## Finding the biaxial strain in the (0001) plane that gives Mo4Te7Se (P3m1) a desired minimum direct gap

We want to find the biaxial strain in the (0001) plane at which Mo4Te7Se (P3m1) has a minimum direct gap of 0.55 eV, to within 0.01 eV, using rev-vdW-DF2 calculations in Quantum ESPRESSO 7.5. Calculations are available only at the following settings: 0, +0.5, +1 and +1.5 %.

We begin at 0 % and obtain 0.63 eV. Starting at the limit of the range, the first run gave too high a value. The remaining settings all lie on one side of it. Of these, +1 % comes next. Its run gives 0.55 eV. This is within the tolerance, so the search ends here after two runs.